The pressure at which the effective electron mass of MoH3F3 (R3m) equals 2.473 mₑ, to within 0.009 mₑ, is found by calculations in VASP with HSE06+D3. The calculations are restricted to the settings 0, 4, 8 and 12 GPa.

First run: 0 GPa, result 2.594 mₑ. The first run lies at a limit of the range, and its result is too high. Only one direction is left. The run at 4 GPa gives 2.525 mₑ. The linear estimate from the last two runs is about 7.0 GPa. The next run is at the nearest setting, 8 GPa, and gives 2.468 mₑ. The deviation from the target 2.473 mₑ is within the tolerance. The search ends here.